At which strain along [010] under uniaxial stress does the minimum direct gap of SiO2 (C222_1) reach 6.304 eV, within 0.007 eV? Calculations with r2SCAN in the unnamed plane-wave code answer this. The settings available for runs are 0, +1.5, +3 and +4.5 %, and no others.

At 0 %, the first run yields 6.331 eV.

The first run sat at the edge of the available settings. Its value came out too high. All remaining candidates lie on one side, and +1.5 % is next. It yields 6.300 eV.

This falls within the tolerance of the target value, 6.304 eV. The search ends after two runs.

An interpolation between the runs puts exactly 6.304 eV at roughly +1.31 %.